The aim is to find the share of Ge replaced by Zr at which the mean nearest-neighbour distance of Si3Ge3N8 (Pm) equals 1.79 Å to within 0.01 Å. I use MACE-MPA-0 calculations carried out with MACE 0.3.16. The settings available to me were 0, 33.3, 66.7 and 100 %, and I have no results in between.

I start at 100 % and obtain 1.84 Å. I began at an extreme of the setting range and obtained a value above the target. That left settings on one side only, and I continued with 33.3 %, which yielded 1.79 Å. This is close enough to 1.79 Å to meet the tolerance, and I stopped there.